Among 11 crystals of space group R-3m, one with a longitudinal speed of sound of 3.511 km/s, within 0.300 km/s, is sought. Calculations with PBEsol in VASP are run one candidate at a time. We start from known values of the mean nearest-neighbour distance. Earlier calculations give them for all candidates, as listed below.

| candidate | mean nearest-neighbour distance (Å) |
|---|---|
| NaPt2S3 | 2.44 |
| TaNbC2 | 2.22 |
| TiAl2B6 | 1.94 |
| NaYS2 | 2.76 |
| AuPt | 2.80 |
| Rb4HgP2 | 2.97 |
| SrCaO2 | 2.46 |
| Na2HCl | 2.59 |
| TiCrC2 | 2.06 |
| Sn2SeS3 | 2.60 |
| CaPbF4 | 2.39 |

Earlier results for crystals of space group R-3m show a trend. Those with a larger mean nearest-neighbour distance mostly have a lower longitudinal speed of sound. We use this to guide the choice.

For NaYS2, the first candidate, the calculated longitudinal speed of sound is 5.249 km/s. Too high. A crystal with a larger mean nearest-neighbour distance is next. Rb4HgP2 has 2.97 Å and gives 2.669 km/s. Joining the last two results by a straight line points to a mean nearest-neighbour distance near 2.90 Å. AuPt is nearest among those left, with 2.80 Å, and gives 3.832 km/s. The search ends without a match. From the results so far and the search rule, the wanted crystal should have a mean nearest-neighbour distance between 2.80 Å and 2.97 Å. No untried candidate lies in that range. The closest result was that of AuPt, at 3.832 km/s.